At which strain along [110] under uniaxial stress does the uniaxial stress of Ba3Ti2TaO9 (P4/mmm) reach −3.62 GPa, within 0.80 GPa? We answer this with PBE calculations in VASP. The available runs cover -3, -1.5, +1.5 and +3 %, and no other settings.

At +1.5 %, the first calculation gives 3.69 GPa.

We move to −3 %, since the value so far is too high and more stretching needs more tensile stress. This run gives −8.14 GPa.

Drawing a straight line through the last two results, we expect the target at about −1.3 %. We run at the closest available setting, −1.5 %, and get −3.95 GPa.

This lies within the tolerance of the target, so no further runs are needed.